# Screening crystals of three elements for a chosen volume per atom

Among 10 crystals of three elements, I searched for one with a volume per atom within 0.60 Å³ of 14.59 Å³, calculating the candidates one at a time with r2SCAN+rVV10 in the unnamed code.

The known mean atomic mass of the candidates is as follows.

| candidate | structure | mean atomic mass (u) |
|---|---|---|
| CuSn3O4 | Amm2 | 60 |
| MgSn3O4 | Amm2 | 56 |
| YPO4 | I4_1/amd | 31 |
| GaIn6As7 | R3 | 92 |
| SiGe2Sn3 | P3m1 | 88 |
| NiPd2Sn4 | Cm | 107 |
| GaIn6P7 | R3 | 70 |
| SiGe2Pb3 | P3m1 | 132 |
| ZnSn3O4 | Amm2 | 61 |
| Ta2CN | Cmc2_1 | 97 |

For crystals of three elements, earlier results indicate that a higher mean atomic mass mostly goes with a larger volume per atom, and I chose the candidates with this in mind. The first candidate is SiGe2Pb3, and its volume per atom comes out as 30.78 Å³. That is too high, so I turned next to a crystal with a lower mean atomic mass: MgSn3O4, whose mean atomic mass is 56 u. It gives 17.08 Å³. A straight line through the last two results puts the target at a mean atomic mass of about 42 u. Of the remaining candidates, YPO4 comes nearest, at 31 u. It gives 11.86 Å³. I made three runs in total and did not find the crystal I was looking for. By the rule behind the search and the values obtained, its mean atomic mass should lie between 31 u and 56 u. None of the candidates left untried falls in that window. The nearest value came from MgSn3O4, with 17.08 Å³.